We are looking for a crystal with an ionisation energy of 5.731 eV, within 0.050 eV, among 12 films with (11-20) faces. The ionisation energy of each candidate is calculated with LDA in GPAW, one by one. The atomic positions and cell shapes come from an earlier relaxation with PBEsol.

Earlier calculations already give the band gap of each candidate, as listed below.

```
candidate           crystal structure                    film  band gap (eV)
MgGeN2(11-20)                    P3m1                   9.6 Å          0.840
AlGaInP3(11-20)                  P3m1                   7.9 Å          1.250
MgZnO2(11-20)                    P3m1                   9.8 Å          2.071
Al3B5As2N10(11-20)                  –  7 Å, As at the surface          1.927
Ga2AsP(11-20)                    P3m1                   3.9 Å          1.831
Si3Ge(11-20)                      R3m         9.7 Å, H-capped          0.927
LiInTe2(11-20)                   P3m1                   6.8 Å          1.112
Al3AsP2(11-20)                   P3m1                   5.9 Å          0.286
GaIn2P3(11-20)                   P3m1                   8.1 Å          1.219
GeSn(11-20)                      P3m1         8.6 Å, H-capped          0.471
CaLiGaAs2(11-20)                 P3m1                   6.2 Å          0.659
CdHgTeS(11-20)                   P3m1                   4.4 Å          1.920
```

The choice is guided by a pattern seen earlier in films with (11-20) faces. Those whose band gap is larger mostly have a higher ionisation energy.

Al3AsP2(11-20) goes first, and its ionisation energy comes out at 5.653 eV. Since the value falls short, we look for a larger band gap and choose CaLiGaAs2(11-20), with 0.659 eV. Its result is 4.560 eV. The result for CaLiGaAs2(11-20) moved away from the target, against the rule of thumb, so the band gap is not all that counts. The search goes on. Since the value falls short, we look for a larger band gap and choose MgZnO2(11-20), with 2.071 eV. Its result is 6.102 eV. On a straight line through the last two results, the target falls at a band gap of about 1.731 eV. So we try Ga2AsP(11-20), the closest one left at 1.831 eV, and get 5.720 eV. That settles it: this crystal is the one we were after.